The task: find the biaxial strain in the (001) plane at which MnFeCoNi (P2/m) has a density of 8.82 g/cm³, give or take 0.02 g/cm³. Each trial is a PBE calculation run in VASP. For this exercise, a calculation can be done at -2.25, -1.5, -0.75 and 0 %, but not in between or beyond these values.

We start at 0 %. The result is 8.58 g/cm³. So far the result is too low. Here it helps that stretching a crystal usually lowers its density. Following that, we move to -0.75 %, which gives 8.70 g/cm³. A linear estimate from the last two runs puts the target at roughly -1.50 %. The nearest setting we can use is -1.5 %, which gives 8.81 g/cm³. That is close enough to the target of 8.82 g/cm³, and we can stop.